Ga (R-3m): finding the right biaxial strain in the (0001) plane for a target mean nearest-neighbour distance

Here's the question. At what biaxial strain in the (0001) plane does the mean nearest-neighbour distance of Ga (R-3m) reach 2.514 Å, within 0.001 Å? We answer it with r2SCAN calculations in GPAW. Runs are possible at -2.25, -1.5, -0.75 and 0 %. That's the full list.

We start at 0 %. That gives 2.527 Å.

The last value was too high. We know stretching a crystal usually moves its atoms apart. That tells us the side to search. -0.75 % is next, and it gives 2.520 Å.

Draw a straight line through the last two runs. It hits the target at about -1.39 %. The nearest setting we can use is -1.5 %. There we get 2.514 Å.

This one is within the tolerance. So we are finished. It took three runs.